What share of O replaced by S gives Zr2HfTiO8 (C222) a lattice parameter c of 6.9691 Å, within 0.0300 Å? MACE-MPA-0+D3(BJ) calculations in MACE provide the answer. Calculations are available only at 0, 12.5, 75 and 100 %.

Starting at 100 %, the value is 7.0284 Å.

At the first setting, which lies at one end of those available, the value is too high. It follows that the next candidate is 75 %. This run gives 6.9525 Å.

That lies close enough to the target of 6.9691 Å, and the search stops here.